Here we search for the pressure that gives ZnSO4 (F-43m) a minimum direct gap of 4.44 eV, to within 0.03 eV. The calculations are done with PBE, using VASP 6.6.1. Before we look for an answer, keep in mind that calculations can only be run at a fixed set of settings, namely 0, 1.5, 3, 4.5 and 6 GPa.

The search starts at 0 GPa, where the result is 4.24 eV. A value that is too low at an extreme setting narrows the search a good deal: only the settings on one side are left. Following this, we move on to 3 GPa. The calculation gives 4.61 eV. The last two runs define a straight line, and that line reaches the target near 1.6 GPa. The closest setting on offer is 1.5 GPa. It gives 4.44 eV. Because this is within the tolerance, the search is finished after three runs.